# Search over pressure for a prescribed lattice parameter a in Li2O (antifluorite)

The aim is to find the pressure at which the lattice parameter a of Li2O (antifluorite) equals 4.5051 Å to within 0.0070 Å. Calculations were performed with PBEsol in Quantum ESPRESSO 7.5. Calculations are available only at 0, 2.5, 5 and 10 GPa.

The initial calculation at 0 GPa yields 4.5822 Å. Because pressure usually shortens the lattice parameters and the present value is too high, setting 2.5 GPa was taken next. It gave 4.5381 Å. A straight line through the last two runs reaches the target at about 4.4 GPa. The nearest available setting is 5 GPa, which gives 4.5004 Å. The deviation from the target of 4.5051 Å is within the tolerance, and the search ends after three runs.